**Searching crystals that contain indium for a target bulk modulus**

Using UPET with PET-OMAD-S, we go through 9 crystals that contain indium, one at a time, to find a bulk modulus of 21.8 GPa within 3.0 GPa.

For each candidate, the mean nearest-neighbour distance is known from earlier calculations and appears below.

```
candidate           mean nearest-neighbour distance (Å)
InB5As3N3 (Cm)                                   1.6705
Sc4Al2InN7 (Cm)                                  2.1392
Na3ScIn2S6 (C2/m)                                2.6663
In3AsN2 (I-4m2)                                  2.2640
Al3InAs4 (Pm)                                    2.4736
In2HgTe4 (I-4)                                   2.8139
Al2GaIn2Sb4As (C2)                               2.6435
AlIn2As2P (I-4m2)                                2.5112
Mg2Al3InS8 (R-3m)                                2.4369
```

Earlier results for crystals that contain indium show that those with a larger mean nearest-neighbour distance mostly have a lower bulk modulus. We use this to guide the choice.

1. Our first calculation is for AlIn2As2P, and it gives a bulk modulus of 61.6 GPa.
2. That is too high, so the next candidate should have a larger mean nearest-neighbour distance: Na3ScIn2S6, with 2.6663 Å. It gives 49.9 GPa.
3. We need to come down, so we try a larger mean nearest-neighbour distance: In2HgTe4 at 2.8139 Å, which gives 22.9 GPa.

That meets the target of 21.8 GPa, and this crystal is the one we were after.